We search 11 films with (11-20) faces that contain tin for one with an electron affinity of 2.96 eV. A deviation of up to 0.08 eV is accepted. Each candidate is calculated in turn with LDA in CP2K. The structures used here were not relaxed with the same method. Their relaxation had been done with PBE. For each candidate, earlier calculations provide the band gap. The table collects these values.

| candidate | crystal structure | film | band gap (eV) |
|---|---|---|---|
| CdSnTe3(11-20) | R3m | 6.5 Å | 0.241 |
| Si3Ge2Sn(11-20) | P3m1 | 4.1 Å, H-capped | 2.064 |
| Ge2Sn(11-20) | P-3m1 | 4.3 Å, H-capped | 1.584 |
| Sn2TeSe(11-20) | R-3m | 8.8 Å | 0.660 |
| Si3GeSn2(11-20) | P3m1 | 4.2 Å, H-capped | 1.961 |
| SnPb4Se5(11-20) | R-3m | 4.4 Å | 1.261 |
| MgSnN2(11-20) | P-6m2 | 3.7 Å | 0.285 |
| Si2Ge3Sn(11-20) | P3m1 | 4.1 Å, H-capped | 1.913 |
| SiSn(11-20) | P3m1 | 6.4 Å, H-capped | 1.257 |
| Si3SnC4(11-20) | P3m1 | 8.1 Å | 0.195 |
| SiGe2Sn(11-20) | R3m | 4.2 Å, H-capped | 1.835 |

For films with (11-20) faces that contain tin, earlier results link band gap and electron affinity. When the band gap is larger, the electron affinity is mostly smaller. This guides the search.

The search begins with SiSn(11-20), which gives 3.56 eV.

The result is too high. The search moves to a larger band gap. The next candidate is SiGe2Sn(11-20), at 1.835 eV. It yields 3.07 eV.

The last two results define a straight line. That line reaches the target at a band gap of about 1.965 eV. Of the candidates left, Si3GeSn2(11-20) is nearest (1.961 eV). It yields 3.06 eV.

This result is too high. A crystal with a larger band gap is tried next. That is Si3Ge2Sn(11-20), with a band gap of 2.064 eV. It gives 2.92 eV.

The value meets the target of 2.96 eV. The search ends with this crystal.